# Selection of a crystal with a given density from crystals that contain nitrogen

Among 10 crystals that contain nitrogen, a crystal with a density of 13.31 g/cm³ (tolerance 0.50 g/cm³) is sought. Each candidate is calculated separately with revPBE in the unnamed plane-wave code.

For guidance, the previously known mean atomic mass of each candidate is listed.

```
candidate    structure  mean atomic mass (u)
ZrN          rock salt                 52.62
TaN            WC type                 97.48
Zr3TiN4         P4/mmm                 47.20
CsSe2N            R-3m                 76.21
TaN          rock salt                 97.48
Si3N4            P-43m                 20.04
HfN          rock salt                 96.25
BN         zinc blende                 12.41
BN            wurtzite                 12.41
Ta2N         CdI2 type                125.30
```

For crystals that contain nitrogen, earlier results indicate that mean atomic mass and density mostly rise together: a higher mean atomic mass goes with a higher density. This relation is used to select candidates.

1. Run 1, Ta2N: 15.20 g/cm³.
2. To lower the result, TaN (WC type) is chosen, whose mean atomic mass is lower (97.48 u). Its value is 14.68 g/cm³.
3. Linear estimate: target at mean atomic mass ≈ 24.19 u. Nearest remaining candidate: Si3N4, mean atomic mass 20.04 u. Result: 3.26 g/cm³.
4. Assuming a linear relation between the last two points gives 88.19 u. The remaining candidate closest to this in mean atomic mass is HfN (96.25 u). Its value is 13.42 g/cm³.

This crystal meets the criterion, which concludes the search.